The question to be answered is at which strain along [001] under uniaxial stress the density of TaNb3Ga4O16 (C2) reaches 6.567 g/cm³, within 0.006 g/cm³. It is answered by calculations with PBEsol in VASP 6.6.1. It is assumed that runs are possible at -3.6, -2.4, -1.2 and 0 % and at no other settings.

A starting value of 6.487 g/cm³ is obtained at 0 %.

The next setting is fixed by the observation that stretching a crystal usually lowers its density. As the present value is too low, the run is made at −2.4 %. It gives 6.569 g/cm³. This value is accepted, as it lies within the tolerance of the target.